Which value of the pressure gives ZnH6C2 (P2_1/c) the required band gap

Let us find the pressure at which ZnH6C2 (P2_1/c) reaches a band gap of 4.006 eV, to within 0.010 eV. We try settings one at a time, calculating each with the unnamed code at the rVV10 level. Only the settings 0, 1, 2, 3 and 4 GPa are open to us, so we work with these.

The first run, at 1 GPa, gives 4.064 eV. We are above the target and need a second point to find the direction. At 2 GPa, the result is 4.001 eV. The result falls within the tolerance, so the search is finished after two runs.